### Search over biaxial strain in the (001) plane for a target band gap of ZrHf3O8 (P-42m)

This search looks for the biaxial strain in the (001) plane that gives ZrHf3O8 (P-42m) a band gap of 4.36 eV ± 0.02 eV. The runs are made with PBE in CP2K. Runs are possible only at -0.5, 0, +0.5 and +1 %.

At 0 %, the first calculation gives 4.41 eV. The value is too high. A single run gives no direction, so the next try is at −0.5 %. The result is 4.45 eV. The linear estimate from the last two runs is about +0.62 %. The next run uses the nearest available setting, +0.5 %, and gives 4.33 eV. The settings 0 % and +0.5 % are neighbours. The target 4.36 eV lies between their results. Neither result is within the tolerance. The closest is +0.5 %, with 4.33 eV. A straight line between the two results reaches 4.36 eV at about +0.31 %.